Selecting from crystals that contain tungsten for a required effective electron mass

Among 10 crystals that contain tungsten, we search for one whose effective electron mass is 2.9 mₑ within 0.1 mₑ. The candidates are calculated one by one with LDA, using SIESTA 5.4.2.

For each candidate, the band gap from earlier calculations is listed here.

| candidate | structure | band gap (eV) |
|---|---|---|
| Li4WO4 | I4/mmm | 0.3 |
| SrWO4 | I4_1/a | 4.3 |
| MgCdWMoO8 | P2 | 2.5 |
| W2TeS3 | C2/m | 0.5 |
| ZnCdWMoO8 | P2 | 2.4 |
| TaVW2O11 | R3m | 1.4 |
| Ag4WO4 | I4/mmm | 0.9 |
| W3MoTe2Se6 | P3m1 | 0.5 |
| BaCdW2O8 | I-4 | 2.7 |
| WMoTe3S | Imm2 | 0.4 |

Among crystals that contain tungsten, a larger band gap mostly goes with a larger effective electron mass, according to earlier results. This guided which candidate to try next. The first candidate is W3MoTe2Se6, and its effective electron mass comes out as 0.5 mₑ. Since the value is too low, the next choice is SrWO4, with a larger band gap of 4.3 eV. Its result is 2.9 mₑ. This crystal therefore meets the requirement, which completes the search after two runs.